A scan over the biaxial strain in the (010) plane to reach a wanted volume per atom for Fe2NiPt (Cmmm)

The question here is at which biaxial strain in the (010) plane the volume per atom of Fe2NiPt (Cmmm) reaches 11.615 Å³, within 0.020 Å³. We answer it with EAM calculations in LAMMPS. Runs can be done at -3, -2, -1 and 0 %, but not at any setting in between or beyond.

Our starting point is 0 %, which gives 11.804 Å³.
So far the value is too high. Since stretching a crystal usually gives it more volume, the next setting to try is -1 %, which gives 11.743 Å³.
From a straight line through the two latest results, the target should be reached at about -3.1 %. Running at -3 %, the nearest option, gives 11.586 Å³.
Since the results at -3 % and -1 % bracket the target, we try -2 %, which lies between them, and get 11.669 Å³.
Between -3 % and -2 %, two neighbouring settings, the result crosses the target of 11.615 Å³, yet neither result is close enough to count. The best we can offer is -3 %, which gives 11.586 Å³. Linear interpolation places the target near -2.7 %.